Task: find the pressure at which the mean nearest-neighbour distance of La2WS6 (R-3) reaches 2.485 Å, within 0.001 Å. We answer this with PBE calculations in VASP. Pick the setting from this list: 0, 1.5, 3 and 4.5 GPa. Other values cannot be run.

Run 1 is at 0 GPa. We get 2.491 Å.
The current value is too high. Because pressure usually brings the atoms closer together, the next setting is 1.5 GPa. This run gives 2.484 Å.
That meets the target of 2.485 Å. No more runs are needed.